Question: at which thickness of a film with (10-10) faces does the ionisation energy of InP (wurtzite) reach 5.32 eV, within 0.01 eV? Calculations with LDA in VASP 6.6.1 are used to answer it. The settings at which a run can be performed are 3.6, 7.1, 10.7 and 14.3 Å, and no intermediate values are available.

At 3.6 Å, the first calculation yields 5.44 eV.

The first run used the outermost setting and gave a value that is too high. Only settings on one side remain, so the next run uses 7.1 Å. It gives 5.32 eV.

This meets the target of 5.32 eV within the tolerance, and the search is complete after two runs.